The task is to find the biaxial strain in the (001) plane at which PbZrO3 (P4mm) has a minimum direct gap of 2.805 eV, within 0.020 eV. The calculations are carried out with PBE in VASP. The runs are restricted to -2.25, -1.5, -0.75 and 0 %, and no other settings can be used.

Starting at 0 %, we obtain 2.688 eV. At the extreme setting the value is too low. With no setting further out to try, the search has to continue on the opposite side, and −0.75 % is the next candidate. Its result is 2.761 eV. From a straight line through the two most recent points, the target lies near −1.20 %. At −1.5 %, the nearest available setting, the result is 2.843 eV. The target of 2.805 eV lies between the results for −1.5 % and −0.75 %, which are neighbouring settings, but neither result falls within the tolerance. The closer of the two is −1.5 %, with 2.843 eV. A straight line between the two results would reach the target at about −1.15 %.

Below is a summary of all the runs, kept in the order in which they were made.

| strain (%) | minimum direct gap (eV) |
|---|---|
| 0 | 2.688 |
| −0.75 | 2.761 |
| −1.5 | 2.843 |